For NiS (NiAs type), the pressure giving a Fermi velocity of 3.718 ×10⁵ m/s, to within 0.007 ×10⁵ m/s, was sought through a series of calculations with LDA in SIESTA 5.4.2. Only the settings 0, 5, 10 and 15 GPa were open to calculation.

A first calculation at 15 GPa yielded 3.848 ×10⁵ m/s. The value from the first run was too high, and that run had already used a setting at the limit of the range. This left settings on one side only. The run with 5 GPa gave 3.757 ×10⁵ m/s.

From the last two runs, a linear estimate placed the target at roughly 0.7 GPa. The nearest setting available was 0 GPa, which gave 3.714 ×10⁵ m/s. This lay within the tolerance, and no further settings were tried.